Goal: a band gap of 2.8 eV, within 0.2 eV. Candidates: 16 crystals that contain hafnium. Method: LDA in VASP, one candidate per run. Before these calculations, the structures were relaxed with PBEsol.

The mean atomic mass of each candidate is already known:

```
candidate           mean atomic mass (u)
Hf3Ta2 (P3m1)                      179.5
HfSn3O8 (Pmmm)                      55.2
HfSnPb2O6 (P4/mmm)                  80.8
ZrHfSi2O8 (Amm2)                    37.8
HfNbN2 (P-6m2)                      74.9
HfTiC (R3m)                         79.5
BaSrZrHfO6 (Pmmm)                   59.1
ZrHfGe2O6 (Pmm2)                    51.1
SrHfO3 (Pnma)                       62.8
ZrHf3O8 (Pmm2)                      62.9
HfNiSi2Ge2 (C2)                     73.1
ZrHf3S8 (I-42m)                     73.6
Hf3Zn2Au (P-3m1)                   143.9
Zr2HfSnO8 (Amm2)                    50.6
Zr2HfSn3O9 (Cmmm)                   57.4
CsHfBr3 (P6_3/mmc)                 110.2
```

Earlier results for crystals that contain hafnium show that a higher mean atomic mass mostly goes with a smaller band gap. We use this to choose.

We begin with ZrHf3S8 and get 0.9 eV.

The result is below the target. We pick a crystal with a lower mean atomic mass. This is ZrHfSi2O8, at 37.8 u. It gives 2.8 eV.

So this is the crystal we wanted. It meets 2.8 eV.